Finding the strain along [001] under uniaxial stress that gives CuAg (P2_1/m) a target uniaxial stress

The aim was a uniaxial stress of -1.269 GPa for CuAg (P2_1/m), to within 0.100 GPa, by adjusting the strain along [001] under uniaxial stress. The calculations used MACE-MPA-0 in MACE. The available settings are limited to -1.5, -0.75, +0.75 and +1.5 %, so the answer has to be taken from among these.

At +1.5 %, the calculation gives 1.086 GPa. At this point the result is too high. It is known that more stretching needs more tensile stress, so the search moves to -0.75 %. This gives -0.617 GPa. Drawing a straight line through the two most recent points puts the target near -1.61 %, so the next run is at -1.5 %, the closest setting available, and it yields -1.294 GPa. With the result inside the tolerance, the search stops at this point.